**Identifying, among sheets that contain tungsten, a crystal with a given band gap**

Which of 8 sheets that contain tungsten comes to a band gap of 1.21 eV, within 0.02 eV, was determined through successive revTPSS calculations in VASP, one candidate per run.

The mean nearest-neighbour distance of each candidate is known from earlier calculations and is listed in the following table.

| candidate | mean nearest-neighbour distance (Å) |
|---|---|
| WMoTe4 | 2.711 |
| W2MoTe4Se2 | 2.629 |
| WMoSe4 | 2.524 |
| W2MoTe2Se2S2 | 2.495 |
| WMoS4 | 2.402 |
| W2MoTeSe2S3 | 2.461 |
| W2MoSe2S4 | 2.427 |
| W2MoTe3Se2S | 2.546 |

For sheets that contain tungsten, earlier calculations indicate that the band gap is mostly smaller where the mean nearest-neighbour distance is larger. The search made use of this. The first candidate is W2MoTe3Se2S, whose band gap comes out as 1.43 eV. The value being too high, the search turns to W2MoTe4Se2, which has a larger mean nearest-neighbour distance (2.629 Å). Its calculated value is 1.32 eV. Since the value exceeds the target, the next candidate is WMoTe4, whose mean nearest-neighbour distance is larger at 2.711 Å. Its result is 1.21 eV. Its result meets the target of 1.21 eV within the tolerance, which identifies it as the crystal sought.